Searching germanium-doped crystals that contain oxygen for a desired maximum gap near the Fermi level

We searched 12 germanium-doped crystals that contain oxygen for a maximum gap near the Fermi level of 1.833 eV (within 0.090 eV). The maximum gap near the Fermi level of each candidate was computed in turn with r2SCAN in VASP.

Each candidate's distance to the site's neighbours is already available from earlier calculations, and we list these values here.

```
candidate	crystal structure	defect	mean distance to neighbours (Å)
YAlO3	R32	Ge-doped, cell of 40 atoms	2.120
CaAs2O6	P-31m	Ge-doped, cell of 27 atoms	1.892
ScGa2InO6	R3	Ge-doped, cell of 40 atoms	1.998
AlAgSiO4	I-4	Ge-doped, cell of 35 atoms	1.765
Na3BiO4	P2/c	Ge-doped, cell of 32 atoms	1.935
LaB2ClO4	P-1	Ge-doped, cell of 32 atoms	1.816
SiO2	C2/c	Ge-doped, cell of 36 atoms	1.731
Si3SnO8	Cmmm	Ge-doped, cell of 24 atoms	1.887
Al2O3	C2/m	Ge-doped, cell of 30 atoms	2.083
LiTaO3	R3c	Ge-doped, cell of 40 atoms	2.278
SnSe2O6	Pa-3	Ge-doped, cell of 36 atoms	1.893
TiO2	Fd-3m	Ge-doped, cell of 24 atoms	1.738
```

Earlier work on germanium-doped crystals that contain oxygen shows that their distance to the site's neighbours and maximum gap near the Fermi level mostly move in opposite directions: a larger distance to the site's neighbours tends to mean a smaller maximum gap near the Fermi level. This informs our choice. The first candidate is Ge-doped AlAgSiO4, with a maximum gap near the Fermi level of 2.460 eV. To bring the result down, we pick a crystal with a larger distance to the site's neighbours, namely Ge-doped LaB2ClO4 (1.816 Å), and obtain 1.772 eV. The result falls within the tolerance, so this is the crystal the search was after.